**The maximum zone-centre phonon frequency without LO shift of crystals that contain ruthenium: a search for a wanted value**

Among 8 crystals that contain ruthenium, we look for one whose maximum zone-centre phonon frequency without LO shift is 503 cm⁻¹, to within 9 cm⁻¹. Each candidate is calculated separately with PET-OMAD-S, using UPET.

Before starting, it helps to recall the mean nearest-neighbour distance of the candidates, known from earlier calculations:

```
candidate,mean nearest-neighbour distance (Å)
ZrNiRuSi2 (I-4m2),2.4326
PdRuGe2 (Pmc2_1),2.4630
HfAlRu3N3 (P-6m2),2.1353
LuRu2Si2 (I4/mmm),2.5038
RuWMo2 (Heusler),2.6936
Hf2Ru3MoSi3 (Amm2),2.5068
LaRu2Si2 (I4/mmm),2.5461
AlRu (CsCl type),2.5757
```

Earlier results for crystals that contain ruthenium show that those with a larger mean nearest-neighbour distance mostly have a lower maximum zone-centre phonon frequency without LO shift. We use this to guide the choice of candidates.

Our starting candidate is RuWMo2. Its maximum zone-centre phonon frequency without LO shift turns out to be 183 cm⁻¹.

Since the value is too low, the next candidate should have a smaller mean nearest-neighbour distance. We take ZrNiRuSi2, with 2.4326 Å, which gives 508 cm⁻¹.

This is close enough to the target, so we have found the crystal in question.